The aim of this series of runs is to find the biaxial strain in the (010) plane at which the density of Si15Ge (Amm2) reaches 2.54 g/cm³, within 0.01 g/cm³. Each run is a Tersoff calculation in LAMMPS 22 Jul 2025. Calculations in this data set can be run only at -2.4, -1.6, -0.8 and 0 %, and no intermediate settings are available.

A first calculation at −1.6 % returns 2.60 g/cm³. The result up to here was too high. Given that stretching a crystal usually lowers its density, the appropriate next setting was 0 %, and it gave 2.54 g/cm³. The result falls within the tolerance around the target 2.54 g/cm³, which ended the search after two runs.